### Adjusting the biaxial strain in the (110) plane to reach a required volume per atom of MgCd4Ag5 (P4/mmm)

A volume per atom of 17.58 Å³, within 0.03 Å³, is targeted for MgCd4Ag5 (P4/mmm) by varying the biaxial strain in the (110) plane. All runs were made in VASP with PBEsol. Calculations can be carried out at -3, -2, -1 and 0 % only.

The first run, at 0 %, gives 18.04 Å³.

The value so far is too high. Since stretching a crystal usually gives it more volume, the next run uses -2 %, which gives 17.59 Å³. The target of 17.58 Å³ is thus met within tolerance, and the search stops here.